The question addressed was at which thickness of a film with (001) faces the electron affinity of RbReO4 (I4_1/a) attains 3.32 eV, within 0.01 eV. It was answered by PBEsol calculations performed with VASP. No runs can be carried out except at 6.5, 9.7, 13 and 16.2 Å.

The first run, at 9.7 Å, gave 3.28 eV. The first value lies below the target. To establish which way to proceed, a second run was carried out at 13 Å. The result was 3.30 eV. The direction of the last step was correct, but a larger change was required. At 16.2 Å, 3.32 eV was obtained. The tolerance is met, and the search is concluded with three runs in total.

The complete sequence of runs is given in the following table.

| thickness (Å) | electron affinity (eV) |
|---|---|
| 9.7 | 3.28 |
| 13 | 3.30 |
| 16.2 | 3.32 |